We looked for the biaxial strain in the (001) plane at which YIn4N5 (I4/m) has a density of 8.07 g/cm³, to within 0.01 g/cm³, using PBEsol in VASP. Runs were only possible at -1.5, -0.75, 0, +0.75 and +1.5 %.

The search began at +1.5 %. The result was 7.80 g/cm³. Because stretching a crystal usually lowers its density and the last result was too low, the next setting followed directly: +0.75 %. Its run gave 7.86 g/cm³. From a linear estimate through the last two runs, the target lay at about -1.87 %. We ran the nearest available setting, -1.5 %, and got 8.07 g/cm³. That result met the target of 8.07 g/cm³, and no further runs were made.